Calculations with LDA in SIESTA 5.4.2 are used to find the pressure that gives WSeS (R3m) a lattice parameter c of 18.3667 Å, with a tolerance of 0.0300 Å. Runs are available at 0, 1, 2 and 3 GPa and at no intermediate or further settings.

The first calculation is done at 3 GPa and gives 17.8649 Å.
So far the result is too low. From physics, pressure usually shortens the lattice parameters. Accordingly, 2 GPa was run next, and it gave 17.9952 Å.
From the last two runs, a linear estimate gives roughly −0.9 GPa. The next run is therefore at 0 GPa, the nearest possible setting, and gives 18.3684 Å.
This meets the target within the tolerance. The search stops here, with three runs made in total.